Identifying a crystal with a given elastic constant C13 among crystals that contain indium

To determine which of 12 crystals that contain indium has an elastic constant C13 of 40.53 GPa (tolerance 3.00 GPa), successive r2SCAN calculations were performed in the unnamed plane-wave code, one candidate at a time. The mean nearest-neighbour distance of each candidate, as obtained in earlier calculations, appears in the table below.

| candidate | structure | mean nearest-neighbour distance (Å) |
|---|---|---|
| In2CuBiSe2 | I-4m2 | 2.60 |
| AlGa3In2Sb6 | P3m1 | 2.69 |
| GaIn5P6 | P31m | 2.48 |
| Ti2InNi2P | R3m | 2.36 |
| Y2ScInN4 | R-3m | 2.35 |
| GaIn2P3 | P3m1 | 2.46 |
| GaIn3O6 | R-3 | 2.04 |
| Al2InCuO4 | P-6m2 | 1.94 |
| Ga2InN3 | P6_3mc | 1.97 |
| YInO3 | R32 | 2.18 |
| Al2InBiAs2 | P3m1 | 2.57 |
| Ga3InAs4 | P3m1 | 2.48 |

In previous work on crystals that contain indium, crystals with a larger mean nearest-neighbour distance were found for the most part to have a lower elastic constant C13. This observation informed the order in which candidates were examined. Y2ScInN4 was calculated first, with an elastic constant C13 of 90.44 GPa. With the result above the target, the search moved to AlGa3In2Sb6, whose mean nearest-neighbour distance is larger at 2.69 Å, and obtained 22.42 GPa. A linear estimate based on the two latest results puts the target near a mean nearest-neighbour distance of 2.60 Å. The nearest remaining candidate is In2CuBiSe2, with 2.60 Å, which yielded 41.40 GPa. This crystal thus satisfies the target of 40.53 GPa and concludes the search.